Which of the crystals that contain zinc meets a target effective hole mass

One at a time, 13 crystals that contain zinc are calculated with PBEsol in VASP until one reaches an effective hole mass of 0.33 mₑ, within 0.06 mₑ. Earlier calculations provide these band gaps for the candidates:

| candidate | band gap (eV) |
|---|---|
| Mg5ZnO6 (P31m) | 2.91 |
| Mg4ZnO5 (Immm) | 3.20 |
| Zn5Cd3S8 (Cm) | 1.52 |
| Zn6TeSe3S2 (C2) | 1.28 |
| MgZn2SeS2 (Imm2) | 2.00 |
| Mg2Zn2Te3S (Pmm2) | 1.06 |
| Zn2CdSn3O6 (Cm) | 1.15 |
| Na4ZnAsP (R3m) | 0.68 |
| ZnAgPS4 (I-4) | 2.30 |
| MgZn7Cd2Te10 (Pm) | 0.95 |
| ZnCdSiTe4 (Aem2) | 1.37 |
| Zn3BeS4 (R3m) | 2.54 |
| Mg5ZnAl4N8 (P1) | 2.39 |

In earlier results for crystals that contain zinc, those with a larger band gap mostly have a larger effective hole mass. The choice of candidate follows this trend.

1. The first run, on Mg5ZnO6, yields 1.15 mₑ.
2. This is too high, so the next candidate has a smaller band gap: MgZn2SeS2, at 2.00 eV. It gives 0.42 mₑ.
3. The value exceeds the target, which points to a smaller band gap. Zn5Cd3S8, with 1.52 eV, gives 0.40 mₑ.
4. Since the result lies above the target, ZnCdSiTe4 comes next, with a smaller band gap of 1.37 eV. Its value is 0.30 mₑ.

This crystal fits the target, and no further candidates are needed.